Calculations with r2SCAN in VASP are used to determine the biaxial strain in the (001) plane at which the density of Pb2SeS (C2/m) equals 7.74 g/cm³, within 0.02 g/cm³. Calculations can be carried out at the following settings only: 0, +1, +2 and +3 %.

The search is begun at 0 %, where 7.78 g/cm³ is found.

It is known that stretching a crystal usually lowers its density. With the current value too high, the setting is therefore moved to +1 %, and 7.68 g/cm³ is obtained.

The search is ended without success. Although 7.74 g/cm³ is bracketed by the results for 0 % and +1 %, both lie outside the tolerance. The best available setting is 0 %, with 7.78 g/cm³, while interpolation suggests that the target would be reached at about +0.4 %.